# Search over biaxial strain in the (001) plane for a chosen band gap in Al4As3P (Amm2)

Runs with PBEsol in GPAW 26.7.0 are used to find the biaxial strain in the (001) plane at which Al4As3P (Amm2) has a band gap of 1.190 eV, to within 0.010 eV. Calculations are available only at the following settings: -2.4, -1.6, -0.8 and 0 %.

The first setting tried is −1.6 %, and the value there is 1.043 eV.

This is too low, and one run does not show which way to move, so a second run is made at 0 %. It gives 1.186 eV. The result agrees with the target of 1.190 eV within the tolerance, so the search stops here.